The question for SrCaNi8Sn4 (I422) is this: at which biaxial strain in the (110) plane does its mean nearest-neighbour distance come to 2.620 Å, within 0.001 Å? Calculations with PET-OMat-S in UPET will tell us. We should keep in mind that runs are possible only at 0, +0.8, +1.6 and +2.4 %.

The first run, at +0.8 %, gives 2.615 Å.

This is too low, and a single run does not tell us which way to move, so we make a second run at 0 %. It gives 2.620 Å.

The result therefore lies close enough to the target of 2.620 Å, and we stop after two runs.